Screen of crystals of space group R3 that contain oxygen by lattice parameter a

Among 10 crystals of space group R3 that contain oxygen, one with a lattice parameter a within 0.0200 Å of 4.9547 Å is sought. Calculations with SCAN in VASP 6.6.1 are run for one candidate at a time. Already available for all candidates is the mean atomic mass, given in this table.

```
candidate   mean atomic mass (u)
YAlIn2O6                    44.2
MgHfZnSnO6                  48.3
LiTaNbAgO6                  48.5
Y2AlInO6                    41.6
NaLiTa2O6                   48.8
LiTaNbHO6                   37.8
Al3InO6                     29.2
ScAl2BiO6                   40.4
Na2BiSbO6                   47.3
Li2TaNbO6                   38.4
```

Guided by earlier results for crystals of space group R3 that contain oxygen, the search assumes that a higher mean atomic mass mostly means a larger lattice parameter a. A first calculation for YAlIn2O6 yields a lattice parameter a of 5.3774 Å. With the result too high, Al3InO6 follows, having a lower mean atomic mass of 29.2 u. It gives 4.9445 Å. That makes it the crystal sought, and the search stops after two runs.